The question here is at which biaxial strain in its plane the minimum optical phonon frequency of MoSeS (single layer) reaches 125.8 cm⁻¹, within 0.9 cm⁻¹, and calculations with PBEsol in VASP 6.6.1 are used to answer it. The search is confined to the settings -3, -1.5, 0, +1.5 and +3 %, since these are the only ones at which a run can be made.

We begin at 0 %, where the calculation gives 130.7 cm⁻¹.

The result exceeds the target. With only one run it is not yet known which way the setting should change, so a second run follows at +1.5 %, and it yields 126.3 cm⁻¹.

With this value inside the tolerance, the search comes to an end.